We want the biaxial strain in the (111) plane at which Mn3S4 (Fd-3m) has a maximum atomic spin moment of 3.774 μB. A tolerance of 0.010 μB is allowed. The runs use PBE in VASP. The setting is limited to a fixed set. It can take 0, +1.2, +2.4 and +3.6 %, and nothing in between.

At +1.2 %, the first run gives 3.713 μB. The value is too low. We do not yet know the direction, so we try 0 %. This gives 3.637 μB. From the last two runs, a linear estimate gives about +2.2 %. The closest setting we can use is +2.4 %. This gives 3.775 μB. The result lies within the tolerance, so the search is over.